The question is which of 16 strontium-doped crystals has a change in volume per atom of 2.6 %, within 0.2 %. The change in volume per atom is calculated with r2SCAN in the unnamed plane-wave code, one candidate at a time. Below is the distance to the site's neighbours of each candidate, taken from earlier calculations.

```
candidate  crystal structure                                                              defect  mean distance to neighbours (Å)
PbTiO3                  P4mm                                          Sr-doped, cell of 40 atoms                             2.38
LaHg2                 P6/mmm  Sr-doped, −3% biaxial strain in the (0001) plane, cell of 36 atoms                             3.53
YTaO4                   C2/c                                          Sr-doped, cell of 24 atoms                             2.50
MoP                  WC type                                          Sr-doped, cell of 36 atoms                             2.66
LaSi2               I4_1/amd                                          Sr-doped, cell of 30 atoms                             3.27
Cs2SeBr6               Fm-3m                                          Sr-doped, cell of 36 atoms                             3.68
K2NbSbO6                Pmm2                                          Sr-doped, cell of 40 atoms                             2.78
Ba2SiTe4              P2_1/m                                          Sr-doped, cell of 28 atoms                             3.50
InP              zinc blende                                          Sr-doped, cell of 32 atoms                             2.87
La5Sb3              P6_3/mcm                                          Sr-doped, cell of 32 atoms                             3.43
K2PdCl4               P4/mmm                                          Sr-doped, cell of 28 atoms                             3.05
LaPd2Ge2              I4/mmm                                          Sr-doped, cell of 25 atoms                             3.36
Ba2ZrTiO6               Amm2                                          Sr-doped, cell of 40 atoms                             2.89
KNbO3                   P4mm                                          Sr-doped, cell of 40 atoms                             2.78
YP5                   P2_1/m                                          Sr-doped, cell of 36 atoms                             3.13
Th3Y              Cu3Au type                                          Sr-doped, cell of 32 atoms                             3.68
```

For strontium-doped crystals, earlier results show a smaller change in volume per atom mostly in those with a larger distance to the site's neighbours. The search follows this.

The search begins with Sr-doped LaHg2, whose change in volume per atom is 0.9 %. The result is below the target, so I took Sr-doped LaSi2, with a smaller distance to the site's neighbours of 3.27 Å. It gives 0.4 %. Contrary to expectation from distance to the site's neighbours, the result for Sr-doped LaSi2 lies further from the target. The search continues with another candidate. Since the value is too low, the next choice is Sr-doped InP, whose distance to the site's neighbours is smaller at 2.87 Å. The result is 2.6 %. This crystal is the one being sought, so the search ends after three runs.